This search looks for the share of Te replaced by S that gives ZnTe (zinc blende) a lattice parameter a of 5.53 Å, within 0.04 Å. All runs use Stillinger-Weber in LAMMPS. The choice is limited to 0, 25, 50, 75 and 100 %. Runs at other settings are not possible.

Run 1, at 75 %: 5.62 Å.
This is too high. One run does not show which way to go, so a second run is made at 25 %. It gives 5.93 Å.
By a straight line through the last two results, the target lies near 90 %. 100 % is the closest setting available. It yields 5.41 Å.
The target of 5.53 Å is not met by any setting. It lies between the results for 75 % and 100 %. Both miss the tolerance. 75 % gives the closest value, 5.62 Å. Interpolation suggests about 86 %.

Here are the runs, in the order in which they were done.

```json
[
  {"share replaced (%)": 75, "a (Å)": 5.62},
  {"share replaced (%)": 25, "a (Å)": 5.93},
  {"share replaced (%)": 100, "a (Å)": 5.41}
]
```